Using PBEsol in GPAW, we seek the strain along [11-20] under uniaxial stress for which the transverse strain of AlGa5As2P4 (P3m1) comes to -0.39 %, allowing a tolerance of 0.04 %. Because the runs could be performed only at -1.6, -0.8, +0.8 and +1.6 %, the search for the wanted value is restricted to these settings.

The first run, at -0.8 %, gives 0.18 %.

The value so far was too high. Because a crystal that is stretched in one direction usually shrinks across it, the next run used +1.6 %, which gave -0.37 %.

The result falls within the tolerance, which ends the search after two runs.